Control of volume per atom in WS3 (P6/mmm) by pressure

We determine, with GFN1-xTB calculations in tblite, the pressure that brings the volume per atom of WS3 (P6/mmm) to 26.68 Å³ within 0.10 Å³. Calculations are available only at 0, 2, 4 and 6 GPa.

The search begins at 0 GPa, with a result of 27.64 Å³. It is known that pressure lowers the volume per atom. With the value so far too high, the search moves to 2 GPa, which yields 26.99 Å³.

The target is not yet reached in this direction. At 4 GPa, further on, the value is 26.40 Å³. The search ends without a match. Settings 2 GPa and 4 GPa are neighbours and bracket 26.68 Å³, yet both results fall outside the tolerance. The nearest result is 26.40 Å³, from 4 GPa, and a straight line between the two gives the target at roughly 3.1 GPa.